For Cs2PtBr6 (Fm-3m), I searched for the thickness of a film with (110) faces that gives a mean nearest-neighbour distance of 2.7298 Å within 0.0010 Å, using PBEsol in GPAW 26.7.0. There are no runs outside 3.8, 7.5, 11.3 and 15 Å, so intermediate settings cannot be checked.

I began at 11.3 Å and got 2.7414 Å. That is too high, and one run does not show which direction helps, so I ran 15 Å as well: 2.7444 Å. Since the last step went away from the target, a run at 7.5 Å on the other side gives 2.7292 Å. This meets the target within the tolerance. Total: three runs.

The full list of runs, in order of execution:

```
thickness (Å)  mean nearest-neighbour distance (Å)
11.3                                        2.7414
15                                          2.7444
7.5                                         2.7292
```